Selecting a crystal with a target bulk modulus from crystals of space group I4/mmm that contain oxygen

Among 12 crystals of space group I4/mmm that contain oxygen, the aim was to find one with a bulk modulus of 75.17 GPa within 4.00 GPa. The bulk modulus was calculated for one candidate at a time with PBEsol in VASP.

The table below gives the volume per atom for each candidate, as obtained in previous calculations.

```
candidate,volume per atom (Å³)
Ca4Sb2O,24.91
K2Na2Br2O,27.70
KLiO,19.49
Ca4As2O,22.18
K5NaAu2O2,26.43
HfSn2O6,10.85
Ba4Bi2O,36.67
Ca4P2O,21.18
Ca4Bi2O,25.80
Ba3In2Cl2O5,18.73
KCuO,19.36
BaLi2Ta2O7,12.00
```

Among crystals of space group I4/mmm that contain oxygen, earlier results showed that the bulk modulus was mostly lower where the volume per atom was larger, and candidates were chosen accordingly. The first candidate was KLiO, for which the bulk modulus came out as 29.97 GPa. The value was below the target. A crystal with a smaller volume per atom, BaLi2Ta2O7 at 12.00 Å³, was calculated next and yielded 116.67 GPa. As the last result was too high, the search moved to a larger volume per atom and took Ba3In2Cl2O5 (18.73 Å³), giving 73.78 GPa. This matched the target of 75.17 GPa within the tolerance, so this crystal was the one being looked for.